Goal: find, among 9 crystals of the NiAs type, a crystal whose degree of spin polarisation near the Fermi level is within 2 % of 64 %. The degree of spin polarisation near the Fermi level of each candidate is calculated separately with PBE in FLEUR. Before the property calculations, each structure was relaxed with PBEsol.

The mean atomic mass of each candidate is known in advance:

| candidate | mean atomic mass (u) |
|---|---|
| FeSi | 42 |
| FeSb | 89 |
| CrAs | 63 |
| MnAs | 65 |
| CrSe | 65 |
| CoAg | 83 |
| CoPt | 127 |
| FePd | 81 |
| MnSe | 67 |

Earlier results show a trend for crystals of the NiAs type. Those whose mean atomic mass is higher mostly have a higher degree of spin polarisation near the Fermi level, and this guides the selection. First, CrAs is calculated. Its degree of spin polarisation near the Fermi level is 23 %. To bring the value up, FeSb is chosen for its higher mean atomic mass of 89 u. It yields 34 %. The result falls short of the target. Moving to a higher mean atomic mass, we take CoPt (127 u), which gives 64 %. The search therefore ends: this is the crystal sought.